Which of 10 crystals of four elements has a band gap of 1.82 eV, within 0.07 eV? We calculate the band gap with LDA in CP2K 2026.2, one candidate at a time. The crystal structures were relaxed beforehand with PBEsol, a different method from the one used for these calculations. We already have the mean atomic mass for all candidates, as listed below.

```
candidate    structure  mean atomic mass (u)
InCuSeS             P1                  72.3
Ti3Cd2Ni3Si       Amm2                  63.6
MgZnSiO4          Imma                  26.0
Al2Ga2AsP3          Pm                  45.2
Cd4Pb4SeS7          Cm                  98.9
FeNiP2Br2           Pm                  56.0
Ga2In3As2P3        R3m                  72.7
Sc3GaInN5         I4mm                  38.9
YScGaN3           P3m1                  40.9
NaLaTi2O6       P4/mmm                  35.4
```

The choice of candidate is guided by earlier results for crystals of four elements, in which a higher mean atomic mass mostly came with a smaller band gap. We begin with Ga2In3As2P3. Its band gap comes out as 0.00 eV. Since the result is below the target, we look for a lower mean atomic mass. Sc3GaInN5, at 38.9 u, gives 0.34 eV. That is too low. Moving to a lower mean atomic mass, we take MgZnSiO4, whose mean atomic mass is 26.0 u. Its result is 3.09 eV. The linear estimate from the last two results is a mean atomic mass of about 32.0 u. The closest remaining candidate is NaLaTi2O6, with 35.4 u, and it yields 1.82 eV. This result meets the tolerance, so this crystal is the one we wanted.